Using r2SCAN in the unnamed plane-wave code, I searched for the biaxial strain in the (001) plane at which the strain normal to the plane of ScGaP2O8 (P-4) equals -0.59 %, within a tolerance of 0.10 %. The calculations can only be carried out at -2, -1, +1 and +2 %, so the answer is limited to these settings.

The starting point was +2 %, where the result was -1.23 %. It is known that a crystal that is stretched in a plane usually gets thinner across it. As the value was too low, the next run used +1 %, and the result was -0.61 %. As this is within the tolerance, no further runs were needed. The search took two runs in total.